For Ga2CuPS2 (I-4m2), the aim is to locate the strain along [001] under uniaxial stress at which the mean nearest-neighbour distance equals 2.3433 Å within 0.0009 Å. The runs below were done with MACE-MPA-0 in MACE. For this question the available runs cover 0, +1.5, +3 and +4.5 % only.

A first calculation at +1.5 % returns 2.3404 Å.

Given that stretching a crystal usually moves its atoms apart, a result that is too low calls for a move toward +3 %. The run there gives 2.3450 Å.

Although +1.5 % and +3 % are adjacent settings whose results enclose the target of 2.3433 Å, neither falls within the tolerance, so the search finds no match. Of the two, +3 % comes closest at 2.3450 Å. A linear interpolation between them suggests the target would be reached near +2.4 %.